This search looked for a crystal among 14 crystals that contain palladium whose maximum zone-centre phonon frequency without LO shift was 189 cm⁻¹ to within 10 cm⁻¹. Each candidate was calculated separately with r2SCAN in VASP.

For each candidate, mean nearest-neighbour distance was available from earlier calculations and is shown here.

\begin{tabular}{lrr}
\hline
candidate & structure & mean nearest-neighbour distance (Å) \\
\hline
Hf2Pd & I4/mmm & 2.869 \\
PdSe & NiAs type & 2.645 \\
NiPd & P4/mmm & 2.608 \\
InPd & CsCl type & 2.834 \\
NiCuPdSn & Pmmm & 2.668 \\
GdPd2P2 & I4/mmm & 2.484 \\
PdTe & rock salt & 2.785 \\
PdRu & P4/mmm & 2.688 \\
Co3PdSi4 & R3 & 2.329 \\
PdP2 & C2/c & 2.254 \\
Cs2PdCl4 & P4/mmm & 2.672 \\
MnPdSb & half-Heusler & 2.689 \\
PdSi2 & fluorite & 2.499 \\
Cs2PdBr6 & Fm-3m & 2.789 \\
\hline
\end{tabular}

The choice was guided by earlier results for crystals that contain palladium: in most of them, a larger mean nearest-neighbour distance came with a lower maximum zone-centre phonon frequency without LO shift. Starting with PdRu, the result was 206 cm⁻¹. Since the last result exceeded the target, MnPdSb was tried next, as its mean nearest-neighbour distance of 2.689 Å was larger. It gave 188 cm⁻¹. This crystal met the tolerance, and the search ended with it. In total, two runs were made.